## Setting the strain normal to the plane of LiGeBO4 (I-4) through the choice of biaxial strain in the (001) plane

Which biaxial strain in the (001) plane gives LiGeBO4 (I-4) a strain normal to the plane of 2.635 %, within 0.200 %? Runs with PBEsol in the unnamed plane-wave code settle it. No setting other than -2.4, -1.2, +1.2 and +2.4 % can be run.

A first calculation at +2.4 % yields −2.306 %. The current result is too low. Because a crystal that is stretched in a plane usually gets thinner across it, the step goes to +1.2 %. It gives −1.182 %. A straight line through the last two runs reaches the target near −2.9 %. The nearest available setting is −2.4 %, which gives 2.506 %. The result is close enough to 2.635 %, and the search ends here.